## Matching a required minimum direct gap within a set of crystals of space group P4/mmm

The question is which of 13 crystals of space group P4/mmm has a minimum direct gap of 2.6 eV, within 0.1 eV. The minimum direct gap is calculated for one candidate at a time with r2SCAN in the unnamed plane-wave code.

Earlier calculations provide formation energy for all candidates, as summarised below.

| candidate | formation energy (eV/atom) |
|---|---|
| ScAl2InN4 | -1.002 |
| In2ICl | -0.716 |
| LiHf2BiO6 | -2.688 |
| SrCaTe2 | -1.964 |
| BaZrGa2O6 | -2.461 |
| K2TaSbO6 | -2.323 |
| BaHfAl2O6 | -3.131 |
| ZrHfPb2O6 | -2.690 |
| CsCa2Nb3O10 | -3.023 |
| Sr2ZrHfO6 | -3.580 |
| Ba3Hf2SnO9 | -3.263 |
| Ba4Zr3TiO12 | -3.540 |
| Sr2ZrSnO6 | -3.006 |

For crystals of space group P4/mmm, earlier results show that a higher formation energy mostly goes with a smaller minimum direct gap. This was used to guide the choice.

Starting with Sr2ZrSnO6, a value of 3.8 eV is found. To bring the result down, SrCaTe2 was tried, having a higher formation energy of -1.964 eV/atom. It gives 2.1 eV. The linear estimate based on the last two points gives a formation energy of about -2.270 eV/atom. Among the candidates not yet calculated, K2TaSbO6 is closest at -2.323 eV/atom. It gives 2.2 eV. To bring the result up, ZrHfPb2O6 was tried, having a lower formation energy of -2.690 eV/atom. It gives 2.9 eV. A linear estimate from the last two results places the target near a formation energy of -2.533 eV/atom. The closest remaining candidate is BaZrGa2O6, at -2.461 eV/atom, which gives 2.6 eV. The result lies within tolerance, so this is the crystal being searched for.